## Search of crystals of space group I-42m for a given Debye temperature

Search across 12 crystals of space group I-42m. Target Debye temperature: 111.0 K ± 20.0 K. Each candidate is run with MACE-MPA-0+D3(BJ) in MACE 0.3.16.

Available beforehand: mean atomic mass for every candidate.

```
candidate   mean atomic mass (u)
KYSi2O6                    28.02
Au2HgSiTe4                141.63
LiMg2AlSe4                 49.80
LiAlCd2Te4                 96.14
AlCd2CuTe4                103.22
Li2HgSiTe4                 94.12
Zr2GeSnO8                  41.81
Cu2HgSiTe4                108.27
CdAg2SiTe4                108.33
AlCd2AgTe4                108.76
Ag2HgSiTe4                119.35
Mg2AlAgSe4                 62.42
```

Guide for the selection: in earlier results for crystals of space group I-42m, mean atomic masses and Debye temperatures mostly move in opposite directions.

AlCd2AgTe4 is run first and gives 155.3 K. The result is above target, so Ag2HgSiTe4, with a higher mean atomic mass of 119.35 u, is next. It gives 136.0 K. Line through the last two results: mean atomic mass ≈ 133.07 u. Nearest candidate left is Au2HgSiTe4 at 141.63 u. It gives 114.7 K. Match found after three runs: this is the crystal that was sought.